At what strain along [1-100] under uniaxial stress does the uniaxial stress of In8TeSe4S3 (P3m1) come to -0.74 GPa (within 0.10 GPa)? To find out, we ran SevenNet-0+D3(BJ) calculations in SevenNet. Only a fixed set of settings is available for runs, namely -2, -1, +1 and +2 %.

We start at -1 % and get -0.45 GPa. We know that more stretching needs more tensile stress. With the current value too high, that points toward -2 %, which comes out at -0.93 GPa. So the target of -0.74 GPa is bracketed by two neighbouring settings, -2 % and -1 %, without either being close enough. The closest result is -0.93 GPa, for -2 %. A linear estimate between the two puts the crossing at about -1.6 %.